We sought the share of Cd replaced by Hg at which the density of states near the Fermi level of CdS (rock salt) reached 0.10 states/eV per atom to within 0.01 states/eV per atom, using mTASK calculations in VASP 6.6.1. The structures had been relaxed beforehand with r2SCAN. The available runs covered 25, 50, 75 and 100 % and no other settings.

A first run at 75 % gave 0.28 states/eV per atom.

The value was above the target, and the direction was not yet known, so we tried 25 % next. This gave 0.10 states/eV per atom. The value was within the tolerance, which ended the search.